Target: a density of 0.973 g/cm³, within 0.200 g/cm³, among 14 crystals that contain calcium. Calculations are PBE in VASP, one candidate per run.

Known beforehand for all candidates: the mean atomic mass, as follows.

```json
[
  {"candidate": "Ca3Zr2N (P-4m2)", "mean atomic mass (u)": 52.78},
  {"candidate": "Ca5GeN2 (I4/mmm)", "mean atomic mass (u)": 37.63},
  {"candidate": "Ca3Sn3N2 (P4/mmm)", "mean atomic mass (u)": 63.05},
  {"candidate": "CaPb2F6 (C2/m)", "mean atomic mass (u)": 63.16},
  {"candidate": "CaAs2O5 (P-6m2)", "mean atomic mass (u)": 33.74},
  {"candidate": "CaIn3O (Pm-3m)", "mean atomic mass (u)": 80.11},
  {"candidate": "CaH4 (Pm-3m)", "mean atomic mass (u)": 8.82},
  {"candidate": "CaMg3Si4O12 (C2)", "mean atomic mass (u)": 20.87},
  {"candidate": "CaRu7 (P6/mmm)", "mean atomic mass (u)": 93.45},
  {"candidate": "CaH12Cl2O6 (P321)", "mean atomic mass (u)": 10.43},
  {"candidate": "Ca4B3 (P4mm)", "mean atomic mass (u)": 27.53},
  {"candidate": "CaHf (Pmma)", "mean atomic mass (u)": 109.28},
  {"candidate": "Ca2Ir (antifluorite)", "mean atomic mass (u)": 90.79},
  {"candidate": "Ca3Ru2Te (P6/mmm)", "mean atomic mass (u)": 75.00}
]
```

Previous results for crystals that contain calcium link a higher mean atomic mass with a higher density in most cases, and I choose the next candidate with that in mind. For Ca2Ir, the first candidate, the result is 5.516 g/cm³. Too high. I moved to CaH12Cl2O6, whose mean atomic mass is lower (10.43 u), and got 1.677 g/cm³. To bring the value down I chose CaH4, whose mean atomic mass of 8.82 u is lower. Its result is 1.003 g/cm³. Good enough: this crystal meets the target, and it took three runs.